Which of 11 crystals that contain nitrogen has a minimum direct gap of 1.363 eV, within 0.200 eV? We calculate the minimum direct gap for one candidate at a time, with B3LYP in the unnamed plane-wave code. Before these calculations we relax all structures with PBE. The mean atomic mass needs no new calculation. The table shows it for each candidate.

```json
[
  {"candidate": "AlN (WC type)", "mean atomic mass (u)": 20.5},
  {"candidate": "SiGe3Sn4N8 (P1)", "mean atomic mass (u)": 52.1},
  {"candidate": "InN (wurtzite)", "mean atomic mass (u)": 64.4},
  {"candidate": "AlN (NiAs type)", "mean atomic mass (u)": 20.5},
  {"candidate": "AlIn5N6 (Pmm2)", "mean atomic mass (u)": 57.1},
  {"candidate": "ScIn5N6 (Pmm2)", "mean atomic mass (u)": 58.6},
  {"candidate": "Zn4SiGe3N8 (P1)", "mean atomic mass (u)": 38.7},
  {"candidate": "In5BN6 (Pmm2)", "mean atomic mass (u)": 55.7},
  {"candidate": "AlN (wurtzite)", "mean atomic mass (u)": 20.5},
  {"candidate": "AlN (rock salt)", "mean atomic mass (u)": 20.5},
  {"candidate": "TaAlN2O (Cc)", "mean atomic mass (u)": 50.4}
]
```

Earlier data on crystals that contain nitrogen show a trend. Those with a higher mean atomic mass mostly have a smaller minimum direct gap. We let this trend guide the search.

We start with InN. The result is 0.923 eV.

This is too low. So we pick a crystal with a lower mean atomic mass: ScIn5N6, with 58.6 u. It gives 1.474 eV.

That matches the target of 1.363 eV, and we stop here after two runs.